This search uses SevenNet-l3i5 in SevenNet to calculate the mean nearest-neighbour distance of 11 crystals that contain platinum, one at a time, until one comes to 2.7929 Å within 0.0100 Å. For every candidate, the mean atomic mass is known in advance, as the table shows.

| candidate | mean atomic mass (u) |
|---|---|
| YZrPt4 (F-43m) | 160.08 |
| Ni3PtSi2Ge2 (P4mm) | 71.57 |
| Al8Ni6CuPt (Pmmm) | 51.66 |
| MgPtSb (half-Heusler) | 113.72 |
| Co3Cu3Pt2 (P4mm) | 94.70 |
| Fe3Co3Pt2 (P-4m2) | 91.81 |
| Ti2NiPt3Si2 (Pm) | 99.48 |
| PtRu2 (C2/m) | 132.41 |
| CuPtGe2 (Pnnm) | 100.97 |
| PtSi2 (fluorite) | 83.75 |
| CoCuPt2 (I-4m2) | 128.16 |

Earlier results for crystals that contain platinum show that those with a higher mean atomic mass mostly have a larger mean nearest-neighbour distance, which helps guide the choice.

1. The search opens with Ni3PtSi2Ge2, and the result is 2.3743 Å.
2. The result is below the target. Moving to a higher mean atomic mass, we try YZrPt4 (160.08 u), which gives 2.8455 Å.
3. The result is above the target. Moving to a lower mean atomic mass, we try PtRu2 (132.41 u), which gives 2.6473 Å.

Result: no crystal found. The expected mean atomic mass is somewhere between 132.41 u and 160.08 u, going by the data so far and the rule used to pick candidates. No untried candidate lies in that interval. For reference, the closest value came from YZrPt4: 2.8455 Å.